The question is which of 8 crystals of four elements has an effective electron mass of 1.51 mₑ, to within 0.02 mₑ. Candidates are calculated one after the other with PBE+D3 in VASP 6.6.1. All calculations start from structures that had been relaxed with PBEsol.

The starting point is the minimum direct gap of each candidate, taken from earlier calculations. The table lists them.

```
candidate   structure  minimum direct gap (eV)
La2AlGaO6         R-3                     4.42
ZnIn4CdO8       F-43m                     1.25
AlGaInN3         P2_1                     1.72
Zn2CdHgS4          Cm                     0.94
MgZnHgTe3        P3m1                     0.42
AlIn4As3P2      I-4m2                     0.46
Cd5TeSe2S2      I-4m2                     0.53
Li2CdSiO4        C2/m                     2.78
```

The choice among candidates rests on a trend seen earlier for crystals of four elements. There, a larger effective electron mass mostly accompanies a larger minimum direct gap.

1. First, MgZnHgTe3 is examined. Its effective electron mass is 0.05 mₑ.
2. Since the result is too low, a candidate with a larger minimum direct gap is chosen. Li2CdSiO4 has a minimum direct gap of 2.78 eV and gives 0.44 mₑ.
3. The target lies above this value. The next crystal should have a larger minimum direct gap, and La2AlGaO6, at 4.42 eV, is chosen. Its result is 1.51 mₑ.

With this result the sought crystal is found. The search is complete.